We seek the share of S replaced by Se at which SnS2 (R-3m) has a density of 5.710 g/cm³, to within 0.040 g/cm³, and we use r2SCAN+D3(BJ) in VASP to find it. We can run the calculation only at 0, 33.3, 66.7, 91.7 and 100 %.

At 66.7 %, the starting point, the calculation yields 5.391 g/cm³. We are below the target but cannot yet tell which way to move, so we calculate at 33.3 % as well. This gives 4.918 g/cm³. A straight line through the two latest runs meets the target near 89.2 %. The closest setting on offer is 91.7 %. It returns 5.727 g/cm³. This lies within the tolerance, and the search ends after three runs.

For reference, the next table gathers all of these runs in the sequence in which they were performed.

\begin{tabular}{lr}
\hline
share replaced (\%) & density (g/cm³) \\
\hline
66.7 & 5.391 \\
33.3 & 4.918 \\
91.7 & 5.727 \\
\hline
\end{tabular}